Screening films that contain sulfur for a target surface energy

Among 11 films that contain sulfur, the search looks for a surface energy of 0.41 J/m², within 0.01 J/m². Each candidate is calculated in turn with PET-OMat-S in UPET. The mean nearest-neighbour distance of each candidate, known from earlier calculations:

| candidate | crystal structure | film | mean nearest-neighbour distance (Å) |
|---|---|---|---|
| ZnCdSeS(11-20) | P3m1 | 8.1 Å | 2.3985 |
| ZnCuSeS(11-20) | P3m1 | 5.7 Å | 2.2769 |
| MoSBr(001) | F-43m | 15.1 Å | 2.4741 |
| CoSbS(010) | Pmn2_1 | 9.6 Å | 2.3072 |
| SnSeS(110) | I4_1md | 7.9 Å | 2.5883 |
| Zn2TeS(11-20) | R3m | 8.1 Å | 2.3939 |
| Pb5TeSeS3(11-20) | R3m | 8.6 Å | 2.8232 |
| Pb3SeS2(11-20) | P-3m1 | 4.2 Å | 2.7527 |
| PbSnS2(010) | Amm2 | 4.1 Å | 2.6446 |
| GaCuS2(110) | I-42d | 7.5 Å | 2.2500 |
| CdHg4S5(100) | Imm2 | 6.2 Å | 2.5247 |

Among films that contain sulfur, a larger mean nearest-neighbour distance has mostly gone with a lower surface energy in earlier results, and the choice follows this.

The search starts with PbSnS2(010), which gives 0.15 J/m². That is too low, so a crystal with a smaller mean nearest-neighbour distance is next: MoSBr(001), at 2.4741 Å. It gives 0.24 J/m². Too low, so next is Zn2TeS(11-20), with its smaller mean nearest-neighbour distance (2.3939 Å). It comes out at 0.17 J/m². The rule of thumb fails for Zn2TeS(11-20), whose result moved off target. Since mean nearest-neighbour distance is not all that counts, more candidates follow. To bring the value up, GaCuS2(110) follows, whose mean nearest-neighbour distance of 2.2500 Å is smaller. Result: 0.41 J/m². The match to 0.41 J/m² identifies this crystal as the one sought. Four runs were made in all.